### Tuning the density of Re (hcp) by biaxial strain in the (0001) plane

The question here is at which biaxial strain in the (0001) plane the density of Re (hcp) comes within 0.070 g/cm³ of 21.021 g/cm³. I answered it with PBE calculations in SIESTA. The answer has to come from runs at -2.4, -1.2, 0, +1.2 and +2.4 %, as I cannot run at any other setting.

I started at +1.2 %, which gives 20.365 g/cm³.

The current value is too low. From physics, stretching a crystal usually lowers its density. The next setting is therefore -1.2 %, and there the value is 21.026 g/cm³.

With this result the search is finished, after two runs in total.

Between the runs, an interpolation puts exactly 21.021 g/cm³ at about -1.18 %.